Dependence of the volume per atom of Rb2Zn3GeAs4 (C222) on biaxial strain in the (001) plane

This entry determines the biaxial strain in the (001) plane at which the volume per atom of Rb2Zn3GeAs4 (C222) reaches 23.8 Å³, within 0.1 Å³, using PBEsol calculations in GPAW. Runs exist for -2, -1, 0, +1 and +2 % only.

The first run, at 0 %, gives 24.1 Å³. Given that stretching a crystal usually gives it more volume, and that the present result is too high, the search continues with -1 %. The value there is 23.8 Å³. With that, the result lies within the tolerance, and the search stops after two runs.